## Searching films with (110) faces for a chosen ionisation energy

Among 10 films with (110) faces, find one with an ionisation energy of 4.295 eV to within 0.100 eV. Each candidate needs its own RPBE calculation in GPAW. Structural relaxation was done first, with PBE, not with the method used for the values here.

Below is the band gap for each candidate. These values come from earlier calculations.

| candidate | crystal structure | film | band gap (eV) |
|---|---|---|---|
| CsKF2(110) | P4/mmm | 11.7 Å | 4.285 |
| ZnS(110) | zinc blende | 3.8 Å | 3.147 |
| Si(110) | Ia-3 | 11.8 Å, H-capped | 0.190 |
| BN(110) | zinc blende | 6.4 Å | 2.273 |
| NaAgO(110) | half-Heusler | 8.1 Å | 0.155 |
| MgO(110) | – | 10 Å, Mg at the surface | 2.113 |
| AlAs(110) | zinc blende | 16.2 Å | 1.080 |
| ZrTiO4(110) | Pmc2_1 | 10.8 Å | 2.983 |
| ZrSnSe4(110) | Imma | 10.9 Å | 0.601 |
| SiCO4(110) | C222_1 | 4.5 Å | 6.697 |

We use a rule from earlier results for films with (110) faces. A larger band gap usually comes with a higher ionisation energy. This guides the choice. We begin with SiCO4(110). It gives 8.109 eV. Too high. The next candidate should have a smaller band gap. We take AlAs(110) (1.080 eV), which gives 5.116 eV. A smaller band gap should bring the value down. So we try NaAgO(110), at 0.155 eV. The result is 3.308 eV. The last two results, joined by a straight line, point to a band gap of roughly 0.660 eV. Next: ZrSnSe4(110) (0.601 eV), result 5.668 eV. A straight line through the last two results puts the target at a band gap of about 0.342 eV. Of the candidates left, Si(110) comes nearest, at 0.190 eV, and it gave 4.311 eV. So this crystal is the one sought. We stop here.